At which biaxial strain in the (0001) plane does the minimum direct gap of WMoTeSe3 (P3m1) reach 1.14 eV, to within 0.02 eV? We answer this with LDA calculations in SIESTA 5.4.2. The crystal structures were relaxed beforehand with r2SCAN+D3(BJ). We can run the calculations at -3.6, -2.4, -1.2 and 0 %, and at no other settings.

Starting at 0 %, we get 0.75 eV. An extreme setting was used first, and the result was too low. The remaining candidates all lie on one side of it. Next is −1.2 %, with a result of 0.91 eV. A straight line through the last two runs reaches the target at about −2.9 %. The nearest available setting is −2.4 %, which gives 1.08 eV. Still short of the target, so we move on to −3.6 %, which gives 1.15 eV. That is close enough to the target of 1.14 eV, and the search stops.